### Which of the crystals that contain indium has the band gap we want

The goal: among 11 crystals that contain indium, find a band gap of 2.04 eV. Within 0.08 eV is fine. The band gap comes from PBEsol, run in VASP 6.6.1, candidate by candidate.

Earlier calculations gave the formation energy for every candidate. The table lists them.

```
candidate,structure,formation energy (eV/atom)
AlIn3P2O10,P1,-2.09
GaInTeSe,P3m1,-0.22
La3In4I,I4/mcm,-0.81
GaIn4Sb5,Imm2,-0.08
ScGaIn2N4,I-4,-0.57
InBSb2,R3m,0.44
V2InTlO6,R3,-1.63
GaInN2,Cmmm,0.04
Ga5In2N7,I-4m2,-0.41
AlGaIn3As3P2,Cm,-0.27
In2B3P5,Imm2,-0.04
```

We look at earlier results for crystals that contain indium. Those with a higher formation energy mostly show a smaller band gap. So we choose with that in mind.

We start with AlIn3P2O10. Its band gap comes out at 2.48 eV. Too high. So next we want a higher formation energy. That's V2InTlO6, at −1.63 eV/atom. It gives 2.00 eV. That matches 2.04 eV. This is the one. It took two runs.